Finding the pressure that sets the density of AlAs (zinc blende)

For AlAs (zinc blende) we seek the pressure that brings its density to 3.689 g/cm³, allowing a tolerance of 0.010 g/cm³. The calculations are run with PBE in Quantum ESPRESSO 7.5. It should be borne in mind that the computations are limited to 0, 1, 2 and 3 GPa.

The opening run is made at 0 GPa, and it returns 3.606 g/cm³. As the current value is too low and pressure raises the density, the search moves to 2 GPa. This gives 3.708 g/cm³. The target lies between the results at 0 GPa and 2 GPa, so the next run is at 1 GPa, between the two. It gives 3.658 g/cm³. No available setting meets the tolerance. The target, 3.689 g/cm³, falls between the results at the neighbouring settings 1 GPa and 2 GPa, and the nearer of them is 2 GPa, giving 3.708 g/cm³. Interpolating linearly between the two, we would reach the target at roughly 1.6 GPa.